# On the share of Se replaced by Te needed for a given lattice parameter c in InAgSe2 (R-3m)

Which share of Se replaced by Te gives InAgSe2 (R-3m) a lattice parameter c of 7.10 Å, within 0.02 Å, is determined here by calculations with PBEsol in VASP. Runs could be performed at 0, 16.7, 50, 83.3 and 100 % and at no other settings.

At 16.7 %, the first run yields 6.92 Å. Since the value is too low and a single run gives no direction, a second one follows at 83.3 %, yielding 7.16 Å. With the target bracketed by the runs at 16.7 % and 83.3 %, the next choice is 50 %. It gives 7.06 Å. Between 50 % and 83.3 %, which are neighbours among the available settings, the target of 7.10 Å is crossed, yet both results miss the tolerance. Of these, 50 % comes closest at 7.06 Å. Linear interpolation places the target near 63 %.